**Pressure of KMgF3 (cubic perovskite) as a function of isotropic strain**

Target: a pressure of -4.1 GPa ± 0.2 GPa for KMgF3 (cubic perovskite). Parameter varied: isotropic strain. Method: PBE, the unnamed code. Only the settings +0.6, +1.2, +1.8, +2.4 and +3 % are available for the calculations.

Starting at +0.6 %, the calculation yields -1.1 GPa. At this stage the result is too high, and compressing the lattice raises the pressure. Setting +1.2 % is therefore run next. It gives -2.2 GPa. The last two runs, joined by a straight line, place the target at about +2.24 %. At +2.4 %, the nearest setting available, the result is -4.0 GPa. This is within the tolerance, and the search ends.